The volume per atom of CdPb3Te3Se (Pmmm) depends on the strain along [010] under uniaxial stress. The aim is a value of 29.6 Å³, within 0.1 Å³. The runs use PBEsol in VASP 6.6.1. Calculations are available only at -3.6, -2.4, -1.2 and 0 %.

At 0 %, the first run gives 30.6 Å³. A result that is too high calls for a change of setting. The change is chosen because stretching a crystal usually gives it more volume. -1.2 % is taken next. It yields 30.2 Å³. The direction is right, the step too short. The next setting is -3.6 %. It yields 29.6 Å³. This value is close enough to the target. The search is complete.